In this exercise we ask at which biaxial strain in the (001) plane the density of AlGa4AsP4 (Imm2) reaches 4.092 g/cm³, within 0.007 g/cm³. We answer it with PBEsol calculations in VASP 6.6.1. For this exercise, a calculation can be done at -1.6, -0.8, 0, +0.8 and +1.6 %, but not in between or beyond these values.

As a starting point we take +0.8 %, which gives 4.026 g/cm³. So far the result is too low. Here it helps that stretching a crystal usually lowers its density. Following that, we move to -0.8 %, which gives 4.096 g/cm³. We are within the tolerance now, and the search stops.